Among 14 crystals with the wurtzite structure, the search is for a crystal with a lattice parameter c of 5.303 Å, within 0.090 Å, and the candidates are taken one by one and calculated with PW91 using GPAW 26.7.0. Each candidate's mean atomic mass is available beforehand and is given in the following table.

| candidate | mean atomic mass (u) |
|---|---|
| BAs | 42.87 |
| GaP | 50.35 |
| AlAs | 50.95 |
| CdTe | 120.00 |
| GaAs | 72.32 |
| GaSb | 95.74 |
| GaN | 41.87 |
| BN | 12.41 |
| MgS | 28.18 |
| MgO | 20.15 |
| AlN | 20.49 |
| PtSi | 111.58 |
| GeSn | 95.67 |
| BP | 20.89 |

Previous results for crystals with the wurtzite structure suggest a common trend: where the mean atomic mass is higher, the lattice parameter c is mostly larger as well, and the search draws on this.

The search opens with AlN, for which the lattice parameter c comes to 5.024 Å. The result lies below the target, so the next candidate should have a higher mean atomic mass. This is MgS, whose mean atomic mass is 28.18 u, and it yields 6.481 Å. A linear estimate based on the last two results suggests a mean atomic mass of about 21.96 u. Of the remaining crystals, BP (20.89 u) lies nearest to this, and its result is 5.307 Å. The search therefore ends with this crystal, which matches the target of 5.303 Å after three runs.